We ask at which share of Mg replaced by Zn the lattice parameter b of Mg4Te2SeS (Pm) reaches 4.167 Å, within 0.010 Å, and answer this with calculations using PET-OMat-S in UPET. Only the settings 0, 25, 50, 75 and 100 % enter the calculations, so the answer must come from among them.

Starting at 75 %, we find 4.198 Å. The value lies above the target. One run alone does not reveal the direction, so we try 50 % next and obtain 4.232 Å. The two most recent runs define a straight line that meets the target at about 98 %. The run at 100 %, the nearest available setting, gives 4.166 Å. The value now falls within the tolerance, which ends the search after three runs.